I looked for the pressure at which the density of HfTiN2 (Pmmn) reaches 9.934 g/cm³, within 0.008 g/cm³, by calculating it with PBE in VASP. Only 0, 1.5, 3 and 4.5 GPa can be used as settings.

A first run at 0 GPa results in 9.878 g/cm³.

At this point the result was too low. It is known that pressure raises the density, so the next run used 3 GPa and gave 9.989 g/cm³.

A straight line through the last two runs reaches the target at about 1.5 GPa. The nearest available setting is 1.5 GPa, which gives 9.934 g/cm³.

The value is within the tolerance, so the search was complete after three runs.